At which pressure does TiRu (CsCl type) have a change in volume per atom of -1.422 %, to within 0.100 %? We address this with PBE calculations in CP2K. The set of possible settings was limited to 1.5, 3, 4.5 and 6 GPa.

A first calculation at 6 GPa returns -2.622 %. Since the first setting lies at one end of the range, a result that is too low leaves only one side open. The search moves to 3 GPa. This run gives -1.363 %. The result falls within the tolerance. In total, the search took two runs.